### Search for the biaxial strain in its plane that gives In4Se3S (single layer) a target film height

The question is at which biaxial strain in its plane the film height of In4Se3S (single layer) reaches 5.318 Å, within 0.005 Å. Calculations with PET-OMat-S+D3(BJ) in UPET 0.3.1 answer it. No runs can be made at settings other than 0, +0.8, +1.6 and +2.4 %.

A first run at 0 % gives 5.419 Å. Run 1 used the outermost setting. The value was above the target. Settings past this end do not exist. The search therefore continues inward with +0.8 %. This run gives 5.385 Å. A linear estimate from the last two runs gives about +2.38 %. The closest setting available is +2.4 %. The run there gives 5.317 Å. The tolerance is met. The search concludes with three runs in total.